We search for the biaxial strain in the (0001) plane that gives InAgAsCl (P3m1) a strain normal to the plane of 1.723 % within 0.200 %. The strain normal to the plane is calculated with PBEsol in the unnamed plane-wave code. Only the settings -2, -1, +1 and +2 % are available for calculation.

The search starts at +2 %, which gives -1.734 %. The last result was too low. The relevant physical fact is that a crystal that is stretched in a plane usually gets thinner across it. Accordingly, -1 % was chosen next. This run gave 0.880 %.

A linear estimate gives about -2.0 %. The nearest setting that can be used is -2 %. It gives 1.768 %. This result matches the target of 1.723 % within the tolerance. The search ends here, after three runs.